My goal was a Poisson's ratio of 0.337 for Zn6TeSe3S2 (Pm), within 0.002, by adjusting the share of Zn replaced by Mg. I did the calculations in MACE at the MACE-MPA-0 level. Runs are possible only at 0, 16.7, 50, 83.3 and 100 %.

Starting at 100 %, I got a value of 0.341.

The value from my first run was too high, and that run had used the last setting available in that direction. That left one side only, so I tried 50 % and got 0.327.

From a linear estimate based on the last two results, the target should lie near 86 %. I ran the closest available setting, 83.3 %, and got 0.336.

This is close enough to 0.337, and the search ended with that run.